Of 13 crystals that contain silicon, we looked for one with a minimum direct gap of 3.688 eV to within 0.300 eV, calculating the minimum direct gap with HSE06 in VASP for one candidate at a time. The geometries used here came from an earlier relaxation with r2SCAN.

Each candidate's mean atomic mass, known beforehand, is listed here.

| candidate | structure | mean atomic mass (u) |
|---|---|---|
| Zr2HfSiO8 | C222 | 43 |
| HfSiC2 | P3m1 | 58 |
| Si3Ge | P3m1 | 39 |
| HfSi3O8 | C222 | 33 |
| Si5Ge7 | Pm | 54 |
| ZrSi4C5 | P3m1 | 26 |
| Cu4SiGeS6 | P1 | 46 |
| SiC | zinc blende | 20 |
| MgSiP2 | P3m1 | 29 |
| SiO2 | Pbcn | 20 |
| Si5Ge6Sn3 | R3m | 67 |
| ZnBeSi2As4 | I-42m | 54 |
| Si2Ge4SnPb | I-4 | 84 |

Among crystals that contain silicon, earlier results had shown that the minimum direct gap was mostly smaller where the mean atomic mass was higher. We used this to pick candidates.

1. First, Si5Ge7 was calculated and gave 1.119 eV.
2. This was too low, so the next candidate had a lower mean atomic mass: HfSi3O8, at 33 u. It gave 6.757 eV.
3. A linear estimate from the last two results gave a mean atomic mass of about 44 u. The closest remaining candidate was Zr2HfSiO8 (43 u), which gave 5.026 eV.
4. To bring the value down, we picked Cu4SiGeS6, with a higher mean atomic mass of 46 u, and obtained 1.633 eV.

The search closed after four runs without a result. Judged by the values obtained and the rule guiding the search, the mean atomic mass sought lay between 43 u and 46 u. None of the candidates not yet computed fell within those limits. The closest value was 5.026 eV, for Zr2HfSiO8.